Finding the share of Ga replaced by In that gives GaAlSb2 (P-4m2) a chosen lattice parameter c

Which share of Ga replaced by In gives GaAlSb2 (P-4m2) a lattice parameter c of 6.39 Å, within 0.02 Å? Calculations with PBE, carried out in VASP, settle this. The accessible settings are limited to 0, 33.3, 66.7 and 100 %.

At 66.7 %, the first calculation gives 6.35 Å. The result lies below the target. A single run gives no direction, so the next run is at 33.3 %. This yields 6.28 Å. A linear estimate based on the two most recent runs gives about 86 %. The nearest setting available is 100 %, and the result there is 6.44 Å. The neighbouring settings 66.7 % and 100 % bracket the target of 6.39 Å. Neither result lies within the tolerance. The closer of the two is 66.7 %, with 6.35 Å. A straight line between the two results reaches the target at about 81 %.